We want to find, among 12 crystals that contain thallium, one whose band gap is 4.3 eV to within 0.2 eV. Each candidate is calculated in turn with PBE0@PBE in GPAW. These calculations start from structures that had already been relaxed with r2SCAN.

For guidance, the table below gives the known mean atomic mass of each candidate.

```
candidate   structure  mean atomic mass (u)
TlAsF6            R-3                    49
Tl2AgBiCl6      Fm-3m                    94
TlBiS2           R-3m                   119
Tl2SnCl6        Fm-3m                    82
InTlS2           R-3m                    96
Li2TlSb       Heusler                    85
InTlB2O6          R-3                    44
Tl2CdSe2O6       R-3m                    70
Tl3GeF7        P4/mbm                    74
CsTlCl3         Fm-3m                    89
YTlS2            R-3m                    89
Tl2GeSnCl6         Pm                    81
```

Since earlier results for crystals that contain thallium show that those with a higher mean atomic mass mostly have a smaller band gap, we let the mean atomic mass guide which candidate comes next.

1. A first calculation for TlAsF6 gives a band gap of 7.0 eV.
2. That is too high, so a crystal with a higher mean atomic mass is next: Tl2GeSnCl6, whose mean atomic mass is 81 u. It gives 4.5 eV.

This crystal meets the tolerance, and the search closes after two runs.